Which of 10 crystals that contain oxygen has a density of 8.3 g/cm³ within 0.1 g/cm³? Candidates calculated in turn with TPSS using VASP.

Mean atomic mass of each candidate, already known:

| candidate | structure | mean atomic mass (u) |
|---|---|---|
| Ta2O5 | I4/mmm | 63.1 |
| Ba2ScTaO6 | Amm2 | 59.7 |
| YAlO3 | I4/mcm | 32.8 |
| NaLiTa2O6 | Cmmm | 48.8 |
| Mg2SnO4 | spinel | 33.0 |
| PbTiO3 | cubic perovskite | 60.6 |
| CuScO2 | R-3m | 35.1 |
| Mg2GeO4 | spinel | 26.5 |
| Cs2BaV4O12 | P4/mmm | 42.0 |
| TiO2 | P4_2/mnm | 26.6 |

Earlier results for crystals that contain oxygen show that a higher mean atomic mass mostly goes with a higher density. This guides the choice of candidates here.

Run 1, YAlO3: density 5.4 g/cm³. Below target, so higher mean atomic mass next: PbTiO3, mean atomic mass 60.6 u, gives 8.2 g/cm³. This is the crystal sought. Search closed.